**The biaxial strain in the (100) plane that gives Si2Ge3 (R3m) a chosen density**

At which biaxial strain in the (100) plane does the density of Si2Ge3 (R3m) reach 4.00 g/cm³? A deviation of 0.01 g/cm³ is allowed. The runs use PBEsol in GPAW. The settings at which a calculation may be performed are restricted to -1.5, 0, +1.5 and +3 %.

The first run is at 0 %. It gives 4.19 g/cm³.

So far the result was too high. It is known that stretching a crystal usually lowers its density. That pointed to +1.5 % as the next setting. The run gave 4.09 g/cm³.

A linear estimate puts the target near +2.8 %. The nearest setting available is +3 %. There the result is 4.00 g/cm³.

The search ends at +3 %. The value there is 4.00 g/cm³, which meets the target.